Screening crystals of space group I4_1/a for a crystal with a given elastic constant C33

Which of 12 crystals of space group I4_1/a has an elastic constant C33 of 211 GPa, within 10 GPa? We answer this by calculating candidates one by one with PET-MAD-S 1.6 in UPET.

For each candidate the volume per atom is already known from earlier calculations. These values are collected below.

```
candidate  volume per atom (Å³)
Cu2PdO4                  10.305
MgMoO4                   10.911
TiV2H4                    7.381
Li4AsH                   15.251
BaWS4                    28.635
CaWSe4                   27.466
CaWS4                    24.067
Cu2PtO4                  10.719
Li4NF                     9.646
ZrGeO4                   10.465
GeSnO4                   10.376
HfGeO4                   10.307
```

Earlier results help here. Among crystals of space group I4_1/a, those whose volume per atom is larger mostly have an elastic constant C33 that is lower, and this guides the choice. A first calculation for CaWSe4 yields an elastic constant C33 of 47 GPa. That falls short, so a crystal with a smaller volume per atom is next. For Li4AsH, with a volume per atom of 15.251 Å³, we find 72 GPa. The value lies below the target, so the next candidate should have a smaller volume per atom. We choose TiV2H4 (7.381 Å³) and obtain 208 GPa. This is the crystal we wanted, and the search ended after three runs.